This search asks at which strain along [0001] under uniaxial stress NbMoN2 (P-3m1) reaches a density of 8.717 g/cm³, within 0.009 g/cm³. VASP with r2SCAN supplies the values. Only the settings -4.5, -3, -1.5 and 0 % are available for a run, and the search stays within them.

At −4.5 %, the first calculation yields 8.828 g/cm³.

At this point the value is too high. The next run uses −1.5 %, because stretching a crystal usually lowers its density, and it gives 8.719 g/cm³.

The result falls within the tolerance, which completes the search.